The search covers 13 crystals of space group I-4 and stops at one whose minimum direct gap is 2.112 eV, within 0.090 eV. Calculations use PBE in Quantum ESPRESSO 7.5, one candidate per run.

Values of the volume per atom, known from earlier calculations, are available for every candidate:

```
candidate	volume per atom (Å³)
ZrSi4GeN8	11.0
NaInW2O8	12.5
SnSiO4	18.4
Li2ZnSnS4	21.9
GaPSe4	27.9
VBi2SbO8	13.7
Hf2SiGeO8	10.2
AlGaCu2Te4	28.3
InPS4	26.1
HfZn4SiO8	12.9
ZnGa2Te4	31.4
SiSnSe4	30.9
MgZnCd2Te4	34.0
```

The choice of candidate follows a trend from earlier results for crystals of space group I-4: where the volume per atom is larger, the minimum direct gap is mostly smaller. For ZnGa2Te4, the first candidate, the result is 1.038 eV. To raise the result, the search moves to a smaller volume per atom, choosing Li2ZnSnS4 (21.9 Å³). Its result is 2.105 eV. That is within the tolerance, which ends the search with this crystal.